For Hf6CN5 (P-3m1), we look for the strain along [1-100] under uniaxial stress that brings the transverse strain to 0.156 %, to within 0.030 %, using PBEsol calculations in VASP 6.6.1. The available settings are limited to -1, -0.5, +0.5 and +1 %.

The first run, at +1 %, gives -0.268 %. The current value is too low. It is known that a crystal that is stretched in one direction usually shrinks across it, so +0.5 % is the sensible next setting. It gives -0.136 %. A linear estimate from the last two runs points to about -0.61 %. The closest setting we can use is -0.5 %, and it gives 0.137 %. That is within tolerance of the target, so the search stops here after three runs.